The aim is a mean nearest-neighbour distance of 2.411 Å (tolerance 0.001 Å) for CdCu2GeSe4 (I-42m), to be reached by varying the biaxial strain in the (001) plane. Calculations use PET-OMAD-S in UPET. No setting other than -3.6, -2.4, -1.2 and 0 % can be sampled.

At 0 %, the initial calculation yields 2.418 Å.

−1.2 % is chosen next because the value is too high and stretching a crystal usually moves its atoms apart. This run gives 2.411 Å. The result is close enough to the target of 2.411 Å, so no further runs are needed.